Goal: the pressure at which SrPbP (P-6m2) has a Fermi velocity of 6.566 ×10⁵ m/s, within 0.020 ×10⁵ m/s. Calculations with PBE in Quantum ESPRESSO. Runs are possible only at 0, 2, 4 and 6 GPa.

At 6 GPa the result is 6.248 ×10⁵ m/s.
Too low at the first run, which used the outermost setting. The next run therefore uses 2 GPa and gives 6.371 ×10⁵ m/s.
The last step helped but fell short, so 0 GPa is next, giving 6.562 ×10⁵ m/s.
0 GPa meets the target: 6.562 ×10⁵ m/s, against 6.566 ×10⁵ m/s, after three runs.